The exercise asked at which pressure the density of PbSe (rock salt) reached 8.537 g/cm³, within 0.010 g/cm³. Calculations with PBEsol in Quantum ESPRESSO were used to answer it. The available settings were 0, 0.5, 1 and 1.5 GPa, and no calculations were made between or beyond them.

The search started with a run at 0 GPa, which gave 8.388 g/cm³. The result so far was too low. Since pressure raises the density, the next run used 0.5 GPa, which gave 8.465 g/cm³.

According to a straight line through the two latest points, the target lay near 0.97 GPa. A run at 1 GPa, as close to this as possible, gave 8.540 g/cm³. With the result inside the tolerance around the target of 8.537 g/cm³, the search finished after three runs.